A crystal with a chosen formation energy among crystals that contain aluminium

Which of 10 crystals that contain aluminium has a formation energy of −0.5938 eV/atom, within 0.0200 eV/atom? Each candidate is calculated in turn. The calculations use PET-OMat-S in UPET 0.3.1. Earlier calculations supply the mean nearest-neighbour distance. The table gives it for every candidate.

| candidate | mean nearest-neighbour distance (Å) |
|---|---|
| Sc2AlGa3N6 (P3m1) | 2.146 |
| Al3AsP2 (Cm) | 2.397 |
| Al2GaP3 (Imm2) | 2.383 |
| Al5CoAg2 (P-3m1) | 2.672 |
| AlGaAsP (Fmm2) | 2.417 |
| ZnAl2S4 (spinel) | 2.374 |
| ZrAl3 (I4/mmm) | 2.841 |
| Nb4AlGaC2 (P-3m1) | 2.362 |
| TiAl2Ni3 (P-3m1) | 2.522 |
| YScAl2Ga4N8 (I-4m2) | 1.968 |

The candidates are crystals that contain aluminium. For such crystals that contain aluminium, earlier results link a larger mean nearest-neighbour distance with a higher formation energy in most cases. The choice relies on this link.

The search starts with Sc2AlGa3N6. The result is −0.8390 eV/atom.

Too low. The next pick is ZnAl2S4, whose mean nearest-neighbour distance is larger, at 2.374 Å. The result is −1.0248 eV/atom.

For ZnAl2S4, the value went the wrong way. The rule of thumb failed here. The mean nearest-neighbour distance alone does not decide. The search continues. To raise the result, Al5CoAg2 is chosen, whose mean nearest-neighbour distance is larger (2.672 Å). Its value is −0.0991 eV/atom.

Linear estimate: the target lies at a mean nearest-neighbour distance of about 2.513 Å. Among those left, TiAl2Ni3 is closest, with 2.522 Å. It gives −0.6045 eV/atom.

This is the crystal sought. The search is complete.